The target is an effective hole mass of 1.244 mₑ for Li5PS4Cl2 (Amm2), with an accepted deviation of 0.020 mₑ. The required strain along [010] under uniaxial stress is found from a series of PBEsol calculations in VASP. The available settings are limited to -4.5, -3, -1.5 and 0 %, and no runs are possible at other values.

At 0 %, a value of 1.363 mₑ is obtained in the first run. The first run was made at the extreme setting of the range, and the value obtained there was too high. Only settings on one side remain, so -1.5 % is run next. It gives 1.236 mₑ. The search therefore ends, the target of 1.244 mₑ having been reached within the tolerance after two runs. Interpolating between the calculated points, the setting for exactly 1.244 mₑ is estimated to be about -1.41 %.